### Density of Ba2CdGeO5 (Pmm2) tuned by pressure

The question was at which pressure the density of Ba2CdGeO5 (Pmm2) came to 6.10 g/cm³, within 0.04 g/cm³. This was answered by r2SCAN calculations in VASP 6.6.1. The runs were limited to 0, 3, 6 and 12 GPa. No other settings were possible.

The series began at 6 GPa, with a result of 6.30 g/cm³. The value so far was too high. Since pressure raises the density, the next run used 3 GPa, on the side this pointed to, and gave 6.11 g/cm³. The result lay within the tolerance, so the search stopped there.